**Search among crystals that contain sulfur for a target maximum zone-centre phonon frequency without LO shift**

Which of 10 crystals that contain sulfur has a maximum zone-centre phonon frequency without LO shift of 517.58 cm⁻¹, within 10.00 cm⁻¹? The maximum zone-centre phonon frequency without LO shift is calculated with SevenNet-l3i5 in SevenNet 0.13.0, one candidate at a time.

Known volume per atom of the candidates, from earlier calculations:

\begin{tabular}{lrr}
\hline
candidate & structure & volume per atom (Å³) \\
\hline
MgZnS2 & P-4m2 & 21.654 \\
Zr3Hf2S10 & C2/m & 19.709 \\
MgPb2SeS2 & P-3m1 & 24.851 \\
Cu2SiS3 & Cmc2\_1 & 17.795 \\
GeSb2S4 & I-4m2 & 23.754 \\
Hg4SeS3 & C2/m & 22.453 \\
ZrSnS4 & Pc & 21.203 \\
Mg2Cd2TeS3 & Pmmm & 21.707 \\
Sn2SN2 & Immm & 17.502 \\
Li3SbTe3S & R3m & 34.631 \\
\hline
\end{tabular}

In earlier results for crystals that contain sulfur, those whose volume per atom is larger mostly have a lower maximum zone-centre phonon frequency without LO shift. The selection follows this rule, restricted to crystals that contain sulfur.

A first calculation for GeSb2S4 yields 217.23 cm⁻¹. The result falls short of the target. Next is Sn2SN2, whose volume per atom is smaller at 17.502 Å³, and it gives 642.27 cm⁻¹. Drawing a straight line through the last two results gives a volume per atom near 19.336 Å³. Zr3Hf2S10, with 19.709 Å³, is the closest left and gives 356.77 cm⁻¹. By linear estimate from the last two results, the target lies near a volume per atom of 18.466 Å³. The closest remaining candidate, Cu2SiS3 at 17.795 Å³, gives 522.69 cm⁻¹. This crystal is the one that was looked for. No further candidates are checked.